## Finding among crystals that contain tellurium a crystal with a given effective hole mass

The aim is to find, among 13 crystals that contain tellurium, a crystal with an effective hole mass of 1.013 mₑ, accepted within 0.060 mₑ. Each candidate is calculated separately with rev-vdW-DF2, using VASP 6.6.1. For each candidate, the minimum direct gap is already known from previous calculations and is listed below.

\begin{tabular}{lrr}
\hline
candidate & structure & minimum direct gap (eV) \\
\hline
CdPbTe2 & Cm & 1.00 \\
Sn8TeSe7 & Cm & 0.69 \\
W3TeSe2S3 & Cm & 1.15 \\
Sn8TeS7 & Cm & 0.97 \\
Sb4Te2Se3S & Cm & 0.40 \\
WMoTe4 & Cm & 0.99 \\
W2Te3Se & C2/m & 0.97 \\
Bi6Te7Se2 & C2/m & 0.31 \\
Zn2SnTe3 & P3m1 & 1.01 \\
W4Te3Se5 & Cm & 1.02 \\
Sn8TeSe5S2 & Pm & 0.70 \\
SnBi2Te4 & R-3m & 0.36 \\
Sn3Bi6Te11Se & Cm & 0.38 \\
\hline
\end{tabular}

For crystals that contain tellurium, earlier results indicate that the effective hole mass is mostly larger where the minimum direct gap is larger. The search uses this to decide which candidate to try.

The first candidate is Sn8TeSe5S2, with a calculated effective hole mass of 0.422 mₑ. To bring the value up, the next candidate should have a larger minimum direct gap. The choice is W4Te3Se5, at 1.02 eV, which gives 1.104 mₑ. The last result exceeds the target, so Sn8TeS7 is calculated next, with a smaller minimum direct gap of 0.97 eV. It gives 1.023 mₑ. That meets the target of 1.013 mₑ within the tolerance, and the search stops after three runs.